# The minimum direct gap we want: a search through crystals of space group P6_3/mmc

The question is which of 9 crystals of space group P6_3/mmc has a minimum direct gap of 1.457 eV, within 0.040 eV. I calculate the minimum direct gap with LDA in FLEUR, one candidate at a time. The geometries are those relaxed with PBE+D3(BJ), a separate step with another method.

For each candidate, the mean atomic mass is already known. The table gives it.

| candidate | mean atomic mass (u) |
|---|---|
| WO2 | 71.95 |
| WSe2 | 113.93 |
| NiO2 | 30.23 |
| MoS2 | 53.36 |
| ZnO | 40.69 |
| WS2 | 82.65 |
| CuBr | 71.72 |
| MoSe2 | 84.63 |
| GeC | 42.32 |

I let earlier results for crystals of space group P6_3/mmc guide the choice. In those, the minimum direct gap is mostly larger where the mean atomic mass is higher. For ZnO, the first candidate, the minimum direct gap comes out at 0.634 eV. That is too low, so I take a crystal with a higher mean atomic mass next: WS2, whose mean atomic mass is 82.65 u. It gives 1.810 eV. The linear estimate from the last two results points to a mean atomic mass of about 70.05 u. CuBr is nearest among those left, with 71.72 u, and comes out at 0.259 eV. The result falls short, so a crystal with a higher mean atomic mass comes next. For WO2 (71.95 u) I get 1.464 eV. That does it: WO2 gives 1.464 eV, within range of 1.457 eV.